**Finding the right volume per atom among crystals that contain zirconium**

We have 11 crystals that contain zirconium to choose from. We want one with a volume per atom of 14.655 Å³, give or take 0.300 Å³. Each candidate is calculated in turn with SevenNet-l3i5 in SevenNet 0.13.0. For each candidate we already know the mean atomic mass. The table lists it.

```
candidate    structure  mean atomic mass (u)
ZrHfCN            P2/m                    74
SrZr2SnO6       P4/mmm                    48
ZrSi3O8           C2/m                    25
Zr3As4           I-43d                    82
ZrTa3Si8            Cm                    72
Ba3ZrRuSnO9       Amm2                    58
Zr4C3N            R-3m                    52
Zr2Ti2NbN5        Immm                    44
Zr3C            P6_322                    71
ZrHfSi4           F222                    64
ZrRuPb2O6         Amm2                    70
```

To choose, we use what earlier results show for crystals that contain zirconium. Those with a higher mean atomic mass mostly have a larger volume per atom as well.

Our first calculation is for Zr3C. It gives 19.338 Å³. The result is too high. We move to a lower mean atomic mass and take Zr2Ti2NbN5 (44 u). It gives 11.012 Å³. From the last two results, a straight line points to a mean atomic mass of roughly 56 u. We take Ba3ZrRuSnO9, with 58 u, as the closest. It gives 14.542 Å³. This is the crystal we were looking for.